**The hunt through crystals that contain titanium for a given mean nearest-neighbour distance**

Which of 13 crystals that contain titanium has a mean nearest-neighbour distance of 2.192 Å, within 0.020 Å? To find out, the mean nearest-neighbour distance is calculated with LDA in GPAW 26.7.0, one candidate at a time. We already have the mean atomic mass of each crystal, as listed here.

```
candidate     structure  mean atomic mass (u)
TiMoSe2S2          P3m1                 60.98
Ca2ZrTiO6        P4/mmm                 31.52
TiAl3Ni2          P-3m1                 41.03
TiC              P6_3mc                 29.94
TiClF          P6_3/mmc                 34.10
TiTaSi4          P2_1/m                 56.86
HfTiS4            P-3m1                 59.10
Ba2HfTiO6         Fm-3m                 59.70
TiSnPb2O6        P4/mmm                 67.70
MgTiO3             P4mm                 24.03
TiRe          CsCl type                117.04
TiPtSi     half-Heusler                 90.34
Ba2ZrTiO6          Amm2                 50.97
```

The search is guided by earlier results for crystals that contain titanium, in which a higher mean atomic mass usually came with a larger mean nearest-neighbour distance. We begin with TiPtSi. Its mean nearest-neighbour distance comes out as 2.513 Å. The result is too high. Aiming lower, we pick a candidate with a lower mean atomic mass, namely TiTaSi4 with 56.86 u, and obtain 2.483 Å. The value is above the target, so the next choice is MgTiO3, with a lower mean atomic mass of 24.03 u, and it gives 1.864 Å. A straight-line estimate from the last two runs calls for a mean atomic mass of around 41.43 u. Next comes TiAl3Ni2, the nearest remaining candidate at 41.03 u, which gives 2.466 Å. If the last two results are joined by a straight line, the target falls at a mean atomic mass of roughly 33.29 u. Of the remaining crystals, TiClF (34.10 u) is nearest, and it yields 2.070 Å. With a target of 2.192 Å, the search comes up empty. Judging by the results and the rule that shaped the search, a suitable crystal would need a mean atomic mass between 34.10 u and 41.03 u. Among the candidates not yet tried, none lies in that band. The nearest result remains that of TiClF, at 2.070 Å.